**Finding the strain along [11-20] under uniaxial stress for a target transverse strain in SiC (R3m)**

At which strain along [11-20] under uniaxial stress does the transverse strain of SiC (R3m) reach 0.11 %, within 0.02 %? We answer this with PET-OMat-S calculations in UPET 0.3.1. The calculations can be run at -1.6, -0.8, +0.8 and +1.6 % and at no other settings.

We start at −1.6 % and obtain 0.23 %.

The current result is too high, and a crystal that is stretched in one direction usually shrinks across it. The search therefore moves to +0.8 % and obtains −0.12 %.

From a linear estimate the target lies at about −0.78 %. Running at the nearest setting, −0.8 %, yields 0.11 %.

The result lies within the tolerance, and the search ends after three runs.